The task is to find the pressure giving Cs2O (R-3m) a volume per atom of 31.8 Å³, to within 0.9 Å³. Runs are done with PET-OMAD-S in UPET. Only the settings 0, 1.5, 3 and 4.5 GPa are available for runs.

The first run, at 0 GPa, gives 33.4 Å³. So far the result is too high, and pressure lowers the volume per atom. The search therefore moves to 3 GPa, giving 27.4 Å³. A straight line through the last two results meets the target at about 0.8 GPa, so we run at the nearest available setting, 1.5 GPa, and get 29.1 Å³. Neither 0 GPa nor 1.5 GPa, adjacent among the available settings, comes within tolerance of the target, although 31.8 Å³ lies between their results. The nearer one is 0 GPa (33.4 Å³). Interpolating linearly, the target would be reached at about 0.6 GPa.